I wanted to know at which pressure the change in volume per atom of YAl2Si2 (P-3m1) reaches −4.6 %, within 0.3 %. I answered this with calculations using SevenNet-0 in SevenNet. The answer has to come from runs at 2, 4, 6 and 8 GPa, as I cannot run at any other setting.

The first run, at 2 GPa, gives −2.5 %. My first run used a setting at one end of the range, and its value came out too high. That leaves only the settings on one side, so I ran 6 GPa next. It gives −6.6 %. Taking the last two runs and joining them by a straight line gives about 4.0 GPa for the target. Running 4 GPa, the closest available, gives −4.6 %. With this result the search is finished, after three runs in total.